# Sb4Te5Se (Cm): reaching a target density by varying the pressure

This entry searches for the pressure at which Sb4Te5Se (Cm) has a density of 7.052 g/cm³, within 0.050 g/cm³. All runs use PET-MAD-S 1.6+D3(BJ) in UPET. Runs are available only at 0, 1, 2, 3 and 4 GPa.

Starting at 0 GPa gives 6.079 g/cm³. The value is too low, and pressure raises the density. So 2 GPa comes next. It gives 6.666 g/cm³.

By a straight line through the last two results, the target lies near 3.3 GPa. So the next run is at 3 GPa. It gives 6.883 g/cm³. A linear estimate from the last two runs puts the target at about 3.8 GPa. The next run is at 4 GPa, the nearest setting. Result: 7.062 g/cm³. That is close enough to 7.052 g/cm³. Search done after four runs.